### Looking among crystals of space group P3m1 for one with a given maximum zone-centre phonon frequency without LO shift

Out of 13 crystals of space group P3m1, which one has a maximum zone-centre phonon frequency without LO shift of 421.73 cm⁻¹ within 20.00 cm⁻¹? Candidates are calculated one at a time with PBE in VASP 6.6.1 to answer this.

The table below lists the bulk modulus for each candidate, taken from earlier calculations.

| candidate | bulk modulus (GPa) |
|---|---|
| ScAlGaN3 | 215 |
| LaYO3 | 121 |
| B2PN | 214 |
| Mg2ZnTe2S | 39 |
| Mg3Zn2CdO6 | 113 |
| Zn2Cd2TeS3 | 51 |
| ZnCd2HgSe4 | 46 |
| MgZn3Te2S2 | 50 |
| Li3LaSbP | 47 |
| Al3AsPN | 89 |
| Al2BSb2As | 63 |
| Mg2ZnCdO4 | 110 |
| GaIn2SbP2 | 51 |

The choice of candidates is guided by earlier results for crystals of space group P3m1, in which a higher bulk modulus has mostly gone together with a higher maximum zone-centre phonon frequency without LO shift.

The search begins with LaYO3, for which the maximum zone-centre phonon frequency without LO shift is 478.69 cm⁻¹. The result is too high, so a crystal whose bulk modulus is lower comes next. That is Mg2ZnCdO4 (110 GPa), which gives 595.00 cm⁻¹. For Mg2ZnCdO4 the value went the wrong way despite the rule of thumb, which shows that the bulk modulus alone does not decide the outcome. Even so, the search goes on. Being too high, this calls for a candidate with a bulk modulus that is lower. Al2BSb2As, at 63 GPa, gives 567.16 cm⁻¹. Being too high, this calls for a candidate with a bulk modulus that is lower. Mg2ZnTe2S, at 39 GPa, gives 355.36 cm⁻¹. A straight line through the last two results puts the target at a bulk modulus of about 47 GPa. Of the remaining candidates, Li3LaSbP comes closest at 47 GPa, and it gives 417.20 cm⁻¹. Since this meets the target value 421.73 cm⁻¹, the search is finished.